Target: a band gap of 1.9 eV, within 0.2 eV, among 14 crystals of space group Cm. Calculations are PBEsol in the unnamed plane-wave code, one candidate per run. I list the known mean atomic mass of every candidate here:

| candidate | mean atomic mass (u) |
|---|---|
| Bi4Te3 | 174 |
| GeSb4Te4 | 119 |
| Ga8N7 | 44 |
| BaTiO3 | 47 |
| PbSe | 143 |
| SnO | 67 |
| TiO2 | 27 |
| KPH2SO3 | 19 |
| CoPt9Ir6 | 185 |
| ZrC | 52 |
| Ga3AlN4 | 37 |
| Zn8SO7 | 42 |
| Ga3InN4 | 48 |
| ScAl7N8 | 22 |

I go by a trend among crystals of space group Cm: a higher mean atomic mass usually comes with a smaller band gap. First run: ScAl7N8, with a band gap of 3.9 eV. Too high. I moved to GeSb4Te4, whose mean atomic mass is higher (119 u), and got 0.0 eV. A straight line through the last two results puts the target at a mean atomic mass of about 72 u. Among those left, SnO comes nearest (67 u), and it gives 0.4 eV. That falls short, so I went to a lower mean atomic mass with TiO2 (27 u): 1.9 eV. Good enough: this crystal meets the target, and it took four runs.